**Search for the strain along [001] under uniaxial stress that yields a target transverse strain in FeCo2Pt (Cm)**

The strain along [001] under uniaxial stress at which the transverse strain of FeCo2Pt (Cm) reaches -0.41 %, within 0.04 %, is determined from EAM calculations performed with LAMMPS 22 Jul 2025. The accessible settings were limited to -1.5, -0.75, +0.75 and +1.5 %, and no intermediate values were considered.

An initial run at +0.75 % yields -0.21 %. +1.5 % was tried next, because the value so far was too high and a crystal that is stretched in one direction usually shrinks across it. It gave -0.42 %. The tolerance is therefore satisfied, and the search was completed after two runs.